The task is to find the strain along [010] under uniaxial stress at which Ta2O5 (Pmmn) has an effective hole mass of 2.29 mₑ, to within 0.01 mₑ. Each run uses PBE in SIESTA 5.4.2. Runs can only be done at -1.5, -0.75, 0 and +0.75 %. Nothing in between is available.

At 0 %, the first calculation yields 2.25 mₑ. The value is below the target. To find the direction, a second run is made at -1.5 %, giving 2.36 mₑ. The linear estimate from the last two runs puts the target near -0.55 %. We run at -0.75 %, the closest setting, and obtain 2.29 mₑ. That is close enough to the target of 2.29 mₑ, so the search stops here after three runs.